The aim is to find the biaxial strain in the (001) plane that brings the density of Sc2GeSnSb2S8 (C222) to 3.866 g/cm³ within 0.010 g/cm³, using PET-OMat-S calculations performed in UPET. The available runs are restricted to the settings 0, +1.5, +3 and +4.5 %.

The first run, at 0 %, gives 4.004 g/cm³.
The last value was too high. Because stretching a crystal usually lowers its density, the search continued at +1.5 %, where the value is 3.933 g/cm³.
A straight line through the last two runs reaches the target at about +2.9 %. The nearest available setting is +3 %, which gives 3.864 g/cm³.
This lies within the tolerance, and the search is complete after three runs.